I want to know at what strain along [001] under uniaxial stress the volume per atom of Hf2TiNbO8 (Cm) comes to 13.521 Å³, within 0.008 Å³, and I determine this from SevenNet-l3i5 calculations run in SevenNet 0.13.0. Only the following settings can be run: -2.4, -1.2, 0, +1.2 and +2.4 %.

At +2.4 % the result is 13.565 Å³. It is known that stretching a crystal usually gives it more volume. The value I have is too high, so I stepped to +1.2 % on the appropriate side and obtained 13.522 Å³. This is close enough to the target of 13.521 Å³, and the search ends after two runs.